Choosing the strain along [1-100] under uniaxial stress that gives LiAlO2 (R-3m) a wanted band gap

The task is to find the strain along [1-100] under uniaxial stress that gives LiAlO2 (R-3m) a band gap of 5.848 eV. The result may differ from the target by 0.010 eV. Each run uses vdW-DF-C09 in SIESTA 5.4.2. The available settings are limited to 0, +0.8, +1.6 and +2.4 %.

The search starts at 0 %. The result is 6.147 eV. With the starting setting at the edge of what is available and its result above the target, the search can only proceed in one direction. It moves to +0.8 %, where the calculation returns 6.050 eV. A straight line through the last two runs reaches the target at about +2.47 %. The nearest available setting is +2.4 %. It gives 5.849 eV. The result lies within the tolerance. The search took three runs in total.